### Ga3In2As4P (R3m) and its density: a scan of pressure

The density of Ga3In2As4P (R3m) is calculated at several values of pressure with PET-MAD-S 1.6+D3(BJ) in UPET, until it reaches 5.72 g/cm³ to within 0.02 g/cm³. Results can only be obtained for 0, 2, 4 and 6 GPa.

Starting at 0 GPa, the result is 5.29 g/cm³. At this stage the result is too low. It is known that pressure raises the density, so the search moved to 2 GPa, which gave 5.45 g/cm³.

A straight line through the last two runs reaches the target at about 5.4 GPa. The nearest available setting is 6 GPa, which gives 5.73 g/cm³. The run at 6 GPa gives 5.73 g/cm³, which meets the target of 5.72 g/cm³. This took three runs in all.